Locating the strain along [010] under uniaxial stress at which YScTa2O8 (P2) attains a target uniaxial stress

Objective: the strain along [010] under uniaxial stress at which YScTa2O8 (P2) has a uniaxial stress of -1.784 GPa, to within 0.200 GPa. Method: MACE-MPA-0 as implemented in MACE 0.3.16. Calculations are available only at the following settings: -1.6, -0.8, +0.8 and +1.6 %.

The first setting, +1.6 %, yields 1.936 GPa.

The result so far is too high. Given that more stretching needs more tensile stress, +0.8 % is chosen next and yields 0.958 GPa.

A linear fit to the two most recent results places the target near -1.44 %. At -1.6 %, the nearest setting available, the result is -1.809 GPa.

This meets the target of -1.784 GPa within tolerance, and the search stops.

The following table gives each run described above, in the order in which it was made.

| strain (%) | uniaxial stress (GPa) |
|---|---|
| 1.6 | 1.936 |
| 0.8 | 0.958 |
| -1.6 | -1.809 |